One of 9 crystals that contain nitrogen is wanted whose shear modulus is 30.8 GPa within 3.0 GPa. The shear modulus comes from PET-MAD-S 1.6 runs in UPET 0.3.1, one crystal per run.

Earlier calculations give the following formation energies for the candidates.

```
candidate  structure  formation energy (eV/atom)
Al2PN          P-4m2                       -0.92
YSc2N3          Immm                       -2.09
ZrHfTi2N4      I-4m2                       -1.93
ZnCdC2N4        R-3m                       -0.10
ZrMo2N3        P-6m2                       -0.80
ZnSiN2        P2_1/c                       -0.91
Ta2PN2Cl          Pc                       -0.92
Ti2Nb3N5        C2/m                       -1.50
V4N5            I4/m                       -1.16
```

The formation energy serves as a guide here, since earlier results for crystals that contain nitrogen show that a higher formation energy mostly comes with a lower shear modulus.

The first candidate is ZrHfTi2N4, with a shear modulus of 140.8 GPa. The value exceeds the target, so the next candidate has a higher formation energy. ZnCdC2N4, at -0.10 eV/atom, gives 30.0 GPa. This crystal is the one sought, and the search ends here.